Using PBEsol in the unnamed plane-wave code, the uniaxial strain along z was adjusted from run to run to bring the energy above the undeformed crystal of Cu3SbS4 (I-42m) to 1.5 meV/atom, within 0.2 meV/atom. The available settings are limited to +0.75, +1.5, +2.25 and +3 %.

Run 1 is at +0.75 % and gives 0.3 meV/atom.

The value so far is too low. Since the energy rises as the crystal is deformed further, the next run used +2.25 %, which gave 3.0 meV/atom.

The target lies between the results at +0.75 % and +2.25 %, so +1.5 %, between the two, is tried next. It gives 1.4 meV/atom.

This meets the target within the tolerance, and the search finished after three runs.